Tuning the mean nearest-neighbour distance of TaNbN (P31m) by adjusting the share of N replaced by C

Which share of N replaced by C gives TaNbN (P31m) a mean nearest-neighbour distance of 2.182 Å, within 0.001 Å? To find out, we ran r2SCAN calculations in VASP 6.6.1 at several settings. Only the settings 0, 33.3, 66.7 and 100 % were available for the runs.

The initial setting is 66.7 %, and it gives 2.170 Å. The value is below the target. Since one run alone does not indicate the direction, we try 100 %, which gives 2.182 Å. That meets the target: at 100 %, the value is 2.182 Å.